Which of 13 crystals that contain aluminium has a minimum direct gap of 1.417 eV, within 0.100 eV? We calculate the minimum direct gap one candidate at a time with PBE in Quantum ESPRESSO 7.5.

Earlier calculations provide the formation energy of each candidate, listed below.

| candidate | structure | formation energy (eV/atom) |
|---|---|---|
| Al2GaInP4 | P-42m | -0.47 |
| Al3Ga3Sb3As2P | P31m | -0.27 |
| AlGa3Se6 | Cm | -0.55 |
| ZrAl2PbO6 | R32 | -2.51 |
| Sc3Al4InN8 | R-3m | -1.18 |
| La2Al3BiO9 | Cmmm | -2.84 |
| ScAlAg2O4 | P-6m2 | -2.05 |
| LiAlF4 | R-3m | -3.04 |
| YAlGa4N6 | Cm | -0.75 |
| LuYAl2O6 | P4/mmm | -3.14 |
| Al2SnPbO6 | Imm2 | -1.99 |
| AlInO3 | R-3 | -2.22 |
| ZrAl2PbO6 | P-3m1 | -2.48 |

For crystals that contain aluminium, earlier results show that the minimum direct gap mostly falls as the formation energy rises, with a higher formation energy giving a smaller minimum direct gap. This steers the search. The first candidate is AlInO3, and its minimum direct gap comes out at 2.627 eV. Too high. We therefore turn to Sc3Al4InN8, whose formation energy is higher at -1.18 eV/atom, and obtain 1.443 eV. With this result the crystal matches 1.417 eV, and the search stops after two runs.